The target is a minimum direct gap of 4.1 eV, with a tolerance of 0.1 eV. We compute candidates from 11 crystals that contain germanium one after the other, using PBE+D2 in Quantum ESPRESSO 7.5. A relaxation with PBE precedes these calculations and fixes the structures.

The mean atomic mass is already known for every candidate. The table lists it:

```json
[
  {"candidate": "SiGeN2O", "structure": "Cm", "mean atomic mass (u)": 28.95},
  {"candidate": "Si13Ge", "structure": "R3m", "mean atomic mass (u)": 31.27},
  {"candidate": "Si3Ge", "structure": "R3m", "mean atomic mass (u)": 39.22},
  {"candidate": "Si5GeN8", "structure": "Pm", "mean atomic mass (u)": 23.22},
  {"candidate": "SiGe5N8", "structure": "F-43m", "mean atomic mass (u)": 35.95},
  {"candidate": "SiGe", "structure": "Pm", "mean atomic mass (u)": 50.36},
  {"candidate": "Si5Ge", "structure": "P3m1", "mean atomic mass (u)": 35.51},
  {"candidate": "SiGe", "structure": "wurtzite", "mean atomic mass (u)": 50.36},
  {"candidate": "Zr2SiGeO8", "structure": "I-4", "mean atomic mass (u)": 34.26},
  {"candidate": "Si3Ge3N8", "structure": "R-3m", "mean atomic mass (u)": 29.59},
  {"candidate": "GeSnO3", "structure": "Amm2", "mean atomic mass (u)": 47.87}
]
```

Among crystals that contain germanium, a higher mean atomic mass has mostly gone together with a smaller minimum direct gap in earlier results, and the search makes use of this.

1. The first candidate is SiGe (Pm), and its minimum direct gap comes out as 0.4 eV.
2. To raise the result, we pick Si5GeN8, whose mean atomic mass is lower at 23.22 u. The calculation gives 4.1 eV.

This crystal matches the target of 4.1 eV, and the search stops after two runs.